The goal is the strain along [110] under uniaxial stress that brings the uniaxial stress of NiCu (P4/mmm) to 1.02 GPa, within 0.10 GPa. We calculate with PBEsol in VASP. Runs exist only at the following settings: -1, -0.5, +0.5 and +1 %.

We start at +0.5 % and obtain 0.53 GPa. The value so far is too low. Since more stretching needs more tensile stress, the search moves to +1 %, which gives 1.08 GPa. That matches the target of 1.02 GPa within the tolerance, and the search ends after two runs.